We want to find the strain along [110] under uniaxial stress at which NaLaTi2O6 (P4/mmm) has a mean nearest-neighbour distance of 2.0860 Å, give or take 0.0004 Å. To do so, we run calculations with r2SCAN in VASP 6.6.1. Only the following settings can be computed: -1.6, -0.8, 0, +0.8 and +1.6 %.

We begin at 0 %, which gives 2.0841 Å. The value so far is too low. Since stretching a crystal usually moves its atoms apart, the next setting to try is +1.6 %, on the side this points to. It gives 2.0859 Å. With this, the target of 2.0860 Å is met within the tolerance, and no further runs are needed.